Goal: a formation energy of -0.4780 eV/atom, within 0.0400 eV/atom, among 11 crystals that contain tantalum. Candidates are calculated singly with optB86b-vdW in VASP 6.6.1.

Earlier calculations give the mean nearest-neighbour distance of each candidate:

| candidate | structure | mean nearest-neighbour distance (Å) |
|---|---|---|
| TiTaAl5W | P4/mmm | 2.766 |
| HfTiTa2Si8 | P2 | 2.567 |
| TaAg4 | I4/m | 2.838 |
| Hf2TaN | Cmmm | 2.195 |
| Ta2VN3 | R32 | 2.168 |
| TaWMoP3 | P3m1 | 2.472 |
| TaCd2SbAs4 | Pmm2 | 2.568 |
| TiTaSi4 | F222 | 2.546 |
| TaN | wurtzite | 1.974 |
| TaCrC2 | P4/mmm | 2.162 |
| Ta2S5 | Cmmm | 2.384 |

Earlier results hold a useful trend for crystals that contain tantalum. Their formation energies mostly rise with their mean nearest-neighbour distances, so a larger mean nearest-neighbour distance points to a higher formation energy, and this guides the choice.

1. For the first candidate, TiTaAl5W, the result is -0.2151 eV/atom.
2. The result is too high. With a smaller mean nearest-neighbour distance of 2.568 Å, TaCd2SbAs4 is next and gives 0.1225 eV/atom.
3. The step to TaCd2SbAs4 went the wrong way, contrary to the rule of thumb. The mean nearest-neighbour distance is only part of the picture. Since the value lies above the target, I choose a crystal with a smaller mean nearest-neighbour distance. This is Hf2TaN (2.195 Å), which gives -0.8649 eV/atom.
4. Joining the last two results by a straight line gives a mean nearest-neighbour distance of about 2.341 Å. Among those left, Ta2S5, at 2.384 Å, is nearest. Its result is -0.7512 eV/atom.
5. The result is too low. With a larger mean nearest-neighbour distance of 2.546 Å, TiTaSi4 is next and gives -0.5132 eV/atom.

That meets the tolerance. The search ends here after five runs.